For GeO2 (rutile), we look for the thickness of a film with (100) faces at which the mean nearest-neighbour distance comes to 1.8470 Å, within 0.0020 Å. Each run is a calculation with PBEsol in VASP. Calculations are available only at the following settings: 4.4, 6.6, 8.9 and 11.1 Å.

The first run, at 4.4 Å, gives 1.8219 Å. Since the first run already sat at one end of the range of settings and its value was too low, the remaining candidates all lie on one side of it. Of these, 8.9 Å comes next, and it gives 1.8544 Å. Since the target falls between the values at 4.4 Å and 8.9 Å, we try 6.6 Å, which lies between them, and obtain 1.8475 Å. The result lies within the tolerance, so no further runs are needed.